This search looked for the strain along [110] under uniaxial stress that brought the volume per atom of SiC (zinc blende) to 10.362 Å³, with a tolerance of 0.009 Å³, using optB88-vdW in CP2K 2026.2. Only the settings -2.4, -1.6, -0.8 and 0 % were available for the runs.

At 0 %, the first run gave 10.484 Å³.
The run left the value too high. As stretching a crystal usually gives it more volume, the setting was moved to −0.8 %, and the result was 10.422 Å³.
A straight line through the last two runs reached the target at about −1.57 %. The nearest setting available was −1.6 %, which gave 10.359 Å³.
With the result within the tolerance around the target of 10.362 Å³, the search was complete after three runs.